For Si2GeSnO8 (Imm2), the question is which pressure gives a minimum direct gap of 2.814 eV within 0.030 eV. It is answered with PBE calculations, run in VASP 6.6.1. The calculations start from structures that had been relaxed beforehand with PBEsol. Calculations can be run only at the settings 0, 5, 10 and 15 GPa, so the answer has to be taken from among these values.

Starting at 0 GPa, the calculation gives 2.592 eV.

The search began at the edge of the available settings, where the result came out too low. This leaves one direction open, and the run with 5 GPa gives 2.821 eV. This is within the tolerance of the target, so the search ends after two runs.